**Identifying a crystal with a set band gap among crystals that contain germanium**

We seek, among 11 crystals that contain germanium, a crystal whose band gap equals 1.100 eV to within 0.200 eV. Each candidate is computed in turn with PBEsol in VASP. Each candidate's mean atomic mass, available beforehand, is tabulated below.

\begin{tabular}{lr}
\hline
candidate & mean atomic mass (u) \\
\hline
SiGePbC (Pm) & 79.98 \\
Si11Ge3 (R3m) & 37.63 \\
Y2MoGeS8 (I-4m2) & 50.24 \\
GeSn4Te3S2 (I4mm) & 99.44 \\
Li2GeN2 (I4/mmm) & 22.90 \\
Si11Ge (P3m1) & 31.80 \\
ZrSi2GeO8 (P3) & 29.00 \\
Ti5NiSi3Ge3 (Imm2) & 50.01 \\
Zr4PdPt3Ge4 (P-43m) & 112.26 \\
CdGeS2 (I4/mcm) & 62.29 \\
Si3GeO8 (P2) & 23.74 \\
\hline
\end{tabular}

Within crystals that contain germanium, previous results link a higher mean atomic mass mostly to a smaller band gap. The next candidate is chosen with this in mind.

First in line is CdGeS2, with a band gap of 0.000 eV.

A lower mean atomic mass is needed, and Si11Ge3 (37.63 u) is calculated next, returning 0.206 eV.

Next is Li2GeN2, whose mean atomic mass of 22.90 u is lower. Its result is 1.107 eV.

This identifies the crystal sought, which concludes the search.